Our aim was to tune the biaxial strain in the (110) plane until the volume per atom of CdCu2SnTe4 (I-42m) came within 0.1 Å³ of 31.2 Å³. All runs were done in VASP 6.6.1 with r2SCAN. Our choice was restricted to the settings we could actually run, which were -2.4, -1.2, 0, +1.2 and +2.4 %.

The first run, at -1.2 %, gives 29.8 Å³. Our current value is too low. From physics we expect that stretching a crystal usually gives it more volume. Following that, we chose +1.2 %, and it gave 30.7 Å³.

Following a straight line through the two latest points, the target should be at roughly +2.5 %. At +2.4 %, the closest setting available, we get 31.2 Å³. This meets the target of 31.2 Å³ within the tolerance, which ends the search.